This entry determines, by calculations with PBEsol in Quantum ESPRESSO, the biaxial strain in the (110) plane that brings the phonon-limited electron mobility at 300 K in the strained plane of GaSb (zinc blende) to 44107.8 cm²/(V s) within 2000.0 cm²/(V s). Mobilities combine HSE06 bands (VASP) with GGA electron–phonon couplings (Quantum ESPRESSO). Only the settings -0.75, 0, +0.75 and +1.5 % may be used for the runs.

At 0 %, the starting point, the result is 34504.5 cm²/(V s). Since the result is too low and its trend with the setting is not yet known, a further run follows at +0.75 %, with 39020.2 cm²/(V s). Linear estimation from the last two runs suggests +1.59 %. Taking the nearest available setting, +1.5 %, one obtains 44653.8 cm²/(V s). This falls within the tolerance of the target, so the search ends.